We determine, with PET-MAD-S 1.6 calculations in UPET 0.3.1, the thickness of a film with (010) faces that brings the surface energy of MoSiGe (Fdd2) to 1.84 J/m² within 0.01 J/m². The available settings are limited to 4.4, 6.6, 8.8 and 11 Å.

We start at 6.6 Å, which gives 1.72 J/m². The value is below the target. Since a single run gives no direction, a second run follows at 4.4 Å, with 1.84 J/m². The result lies within the tolerance, so the search stops here.